Target: a maximum atomic spin moment of 2.997 μB, within 0.200 μB. Candidates: 9 crystals of space group R3m that contain sulfur. Each is calculated in turn with PBE in VASP. Earlier calculations give the mean nearest-neighbour distance of each candidate:

| candidate | mean nearest-neighbour distance (Å) |
|---|---|
| Mn4Te2SeS | 2.57 |
| EuCdTeS | 2.91 |
| AgRuSO | 2.32 |
| GdAgS2 | 2.58 |
| CrAuS2 | 2.37 |
| LiCrSeS | 2.50 |
| Mn2TeS | 2.50 |
| Co3Si2SeS | 2.23 |
| FeAgSO | 2.25 |

Earlier results for crystals of space group R3m that contain sulfur show that those with a larger mean nearest-neighbour distance mostly have a larger maximum atomic spin moment. This guides the choice of candidate.

Starting with EuCdTeS gives 6.581 μB.

Too high. Next comes GdAgS2, with a smaller mean nearest-neighbour distance of 2.58 Å. Result: 6.778 μB.

The result for GdAgS2 moved away from the target, against the rule of thumb. So the mean nearest-neighbour distance is not all that counts. The search continues. Since the value is too high, Co3Si2SeS is tried next for its smaller mean nearest-neighbour distance of 2.23 Å. It gives 0.250 μB.

A linear estimate from the last two results gives a mean nearest-neighbour distance of about 2.38 Å. The closest remaining candidate is CrAuS2, with 2.37 Å. It gives 2.862 μB.

This crystal meets the target of 2.997 μB, and the search ends after four runs.